Among 10 crystals of space group R-3m that contain carbon, the search looks for a density of 9.449 g/cm³, allowing 0.200 g/cm³. Each candidate is calculated separately with PET-MAD-S 1.6 in UPET. Known beforehand for all candidates is the mean atomic mass, given here:

```
candidate	mean atomic mass (u)
TiVC2	31
TiCrC2	31
Zr2Hf2AsC3	81
TiNbC2	41
MgSn3C4N8	34
TaNbC2	74
Au4C3	118
Nb2CN	53
Hf2Ti2CN3	63
YNbC2	51
```

Earlier results for crystals of space group R-3m that contain carbon show that those with a higher mean atomic mass mostly have a higher density. This guides the choice of candidates.

1. Run 1: MgSn3C4N8, with a density of 3.784 g/cm³.
2. Since the value is below the target, the search moves to a higher mean atomic mass. Zr2Hf2AsC3, at 81 u, yields 9.343 g/cm³.

This crystal is the one sought, and the search stops after two runs.